Our goal here is a strain normal to the plane of -0.84 % for VMoCl6 (P-31m), within 0.10 %. We vary the biaxial strain in the (10-10) plane and calculate each setting with rVV10 in the unnamed code. We can only run calculations at -2, -1, +1 and +2 %, so those are the settings we have to work with.

Running first at -2 %, we get 1.13 %. Right now we are too high. Here the physics helps: a crystal that is stretched in a plane usually gets thinner across it. That points us to -1 %, which gives 0.53 %. A straight line through our last two results says about +1.3 %. We pick +1 %, the setting nearest to it, and get -0.46 %. Fitting a straight line to the last two results, we land at roughly +1.8 %. The closest setting is +2 %, and there we get -0.83 %. This one lands close enough to -0.84 %, inside the tolerance, and the search ends.